The aim was to find the biaxial strain in the (0001) plane at which the mean nearest-neighbour distance of GaAlN2 (P3m1) reached 1.9382 Å within 0.0009 Å. This was determined from PET-OMat-S calculations in UPET. The grid of settings comprised 0, +0.75, +1.5 and +2.25 % only.

The search began at 0 %, where the value was 1.9207 Å.

The value obtained so far was too low. Since stretching a crystal usually moves its atoms apart, the next run used +0.75 %, which gave 1.9266 Å.

From the last two points, a linear estimate put the target at roughly +2.22 %. The closest setting, +2.25 %, was used next and gave 1.9381 Å.

The result met the target of 1.9382 Å within the tolerance, so no further runs were made.